**Which of the crystals that contain tantalum has the wanted Debye temperature**

The task: find, among 12 crystals that contain tantalum, a crystal whose Debye temperature equals 697.71 K to within 10.00 K. PET-OMat-S calculations in UPET 0.3.1 handle one candidate at a time.

Earlier calculations give the volume per atom of each candidate, as the following table lists.

| candidate | structure | volume per atom (Å³) |
|---|---|---|
| TaNb2Cr3N6 | P31m | 12.023 |
| Ta2CrMoP4 | Pm | 15.022 |
| TaVCN | Pmm2 | 10.142 |
| Ta8Cr | I4/mmm | 17.579 |
| TaW4 | C2/m | 16.504 |
| Ta8Ni3Pt | Ibam | 16.171 |
| TaNbS8 | P422 | 18.638 |
| TaVN2 | Imm2 | 9.853 |
| TaMo3N4 | R-3m | 10.373 |
| TaWCN | P4/mmm | 10.739 |
| Ta6Si2B | P-62m | 15.523 |
| TaVNi6 | P2_1/m | 11.744 |

We let earlier results guide the choice: for crystals that contain tantalum, the Debye temperature is mostly lower where the volume per atom is larger.

First we compute TaVCN and find a Debye temperature of 641.79 K. That is too low, so we take a crystal with a smaller volume per atom: TaVN2, with 9.853 Å³. It gives 698.75 K. The result satisfies the target 697.71 K, so the search ends here. It takes two runs.